# Setting the density of ReW2MoS8 (P-6m2) through the biaxial strain in the (0001) plane

At which biaxial strain in the (0001) plane does the density of ReW2MoS8 (P-6m2) reach 7.166 g/cm³, within 0.020 g/cm³? We answer this with PBE+D3(BJ) calculations in GPAW. The choice of setting is limited to -2, -1, 0, +1 and +2 %.

A first calculation at 0 % yields 7.284 g/cm³. The current result is too high. It is known that stretching a crystal usually lowers its density. This points to +2 %, which gives 7.061 g/cm³.

A straight line through the last two runs reaches the target at about +1.1 %. The nearest available setting is +1 %. It gives 7.174 g/cm³. This is within the tolerance, so the search ends.

Table of all runs, in the order carried out:

```
strain (%)	density (g/cm³)
0	7.284
2	7.061
1	7.174
```